### Which of the crystals of three elements has the Debye temperature we want

Which of these 9 crystals of three elements has a Debye temperature of 488.4 K, within 3.0 K? We find out by running MEAM in LAMMPS on one candidate at a time.

Earlier calculations tell us the volume per atom of all the candidates. Let us write them down.

| candidate | structure | volume per atom (Å³) |
|---|---|---|
| Fe3CoNi8 | C2/m | 11.2 |
| Fe3Co2Ni7 | P2/m | 11.2 |
| Mn2Fe3Co3 | R-3m | 11.7 |
| MnFeCo2 | Imm2 | 11.5 |
| MnFe4Co3 | Pm | 11.6 |
| Fe2CoNi | Imm2 | 11.4 |
| MnFe2Ni9 | P-3m1 | 11.3 |
| MnFe2Co | P4mm | 11.6 |
| MnFe3Ni8 | C2/m | 11.3 |

If we look at earlier results for crystals of three elements, a larger volume per atom mostly comes with a lower Debye temperature. We choose the next candidate with that in mind.

The first candidate is MnFe2Ni9, which gives 461.0 K. The result is below the target, so we go for a smaller volume per atom. With Fe3CoNi8, at 11.2 Å³, we get 488.6 K. So this is the crystal we are looking for, and we stop after two runs.